Tuning the mean nearest-neighbour distance of VPtS4 (P2/m) through the pressure

The aim is to find the pressure that brings the mean nearest-neighbour distance of VPtS4 (P2/m) to 2.3723 Å within 0.0005 Å. We calculate this with PBE+D3(BJ) in VASP. We compute this quantity only at 0, 0.5, 1 and 2 GPa.

A first calculation at 0.5 GPa gives 2.3698 Å.

The value so far is too low. Since pressure usually brings the atoms closer together, the next run uses 0 GPa, which gives 2.3724 Å.

This run satisfies the tolerance and completes the search.